Strain along [010] under uniaxial stress and the mean nearest-neighbour distance of Al8AsP7 (Pmm2): locating a target value

Exercise: at which strain along [010] under uniaxial stress does the mean nearest-neighbour distance of Al8AsP7 (Pmm2) reach 2.3758 Å, within 0.0005 Å? We answer this with calculations using MACE-MPA-0 in MACE. A calculation is possible at -1, 0, +1 and +2 %, but at no other setting.

The first setting is 0 %. The value there is 2.3811 Å.

We have a value that is too high. It is known that stretching a crystal usually moves its atoms apart. This points to −1 % as the next setting. That run gives 2.3757 Å. The result lies within the tolerance. We are done after two runs.